We determine the biaxial strain in the (0001) plane at which GaInS3 (R32) has a minimum direct gap of 0.66 eV. The tolerance is 0.01 eV. Calculations use vdW-DF-cx as implemented in SIESTA. All structures had been relaxed with PBEsol before these calculations. Calculations are available only at -0.8, 0, +0.8 and +1.6 %.

The initial setting is +1.6 %. It yields 0.51 eV. Starting from the end of the range gives a value that falls short of the target. All remaining settings lie on one side. The next choice is +0.8 %, giving 0.57 eV. The direction is correct and the distance is not yet sufficient. A run at 0 % returns 0.62 eV. We draw a straight line through the last two results. It reaches the target at about -0.64 %. At -0.8 %, the nearest option, we obtain 0.66 eV. The target, 0.66 eV, is thus met within the tolerance. In total the search took four runs.